Screening crystals that contain manganese for a chosen transverse speed of sound

The question was which of 12 crystals that contain manganese came to a transverse speed of sound of 2.9 km/s, within 0.1 km/s. Candidates were calculated one after the other with SevenNet-l3i5 in SevenNet.

Known beforehand, the mean atomic mass of each candidate is listed below.

```
candidate              mean atomic mass (u)
LaYMn2O6 (P-3m1)                       43.4
MnFeNiPd (Pmmm)                        69.0
MnFe2Ni9 (P4/mmm)                      57.9
NbMnGaCo (F-43m)                       69.1
Mn2HgIr4Ge (R-3m)                     144.0
Ta2MnFe (P4/mmm)                      118.2
MnPtSb (half-Heusler)                 123.9
MnCu3O4 (Fmmm)                         38.7
MnS (rock salt)                        43.5
Hf2MnCo (I4mm)                        117.7
MnFeNi (P3m1)                          56.5
Mn3Fe3Ge2 (R-3m)                       59.7
```

The next candidate was chosen using earlier results for crystals that contain manganese, in which a higher mean atomic mass mostly came with a lower transverse speed of sound.

Run 1 was on MnFeNi. The transverse speed of sound came to 3.6 km/s. To bring the value down toward the target, a higher mean atomic mass was tried: MnFeNiPd, at 69.0 u, which gave 2.3 km/s. A linear estimate gave a mean atomic mass of about 63.2 u for the target. Among the remaining crystals, Mn3Fe3Ge2 (59.7 u) came nearest. It gave 2.9 km/s. That matched the target of 2.9 km/s within the tolerance, and the search among crystals stopped here.